The question here is at which biaxial strain in the (001) plane the volume per atom of RbCdSb (P4/nmm) reaches 34.8 Å³, within 0.1 Å³. We answer it with r2SCAN calculations in GPAW. Runs can be done at -1.2, 0, +1.2 and +2.4 %, but not at any setting in between or beyond.

The search begins at 0 %, with a result of 34.4 Å³.

The current result is too low. Given that stretching a crystal usually gives it more volume, the setting +1.2 % is the sensible next step, and it yields 34.8 Å³. This lies within the tolerance, and we stop here after two runs.